To find the biaxial strain in the (111) plane giving Be4Se3S (P-43m) a volume per atom of 16.1 Å³ (tolerance 0.1 Å³), a series of GFN1-xTB calculations was carried out in tblite. Runs can be carried out at -3, -2, -1 and 0 %, and nowhere in between.

A first run at 0 % yields 16.4 Å³. At this stage the result is too high. It is known that stretching a crystal usually gives it more volume, so the search moved to -1 %, which gave 16.1 Å³. This lies within the tolerance, so the search ends here.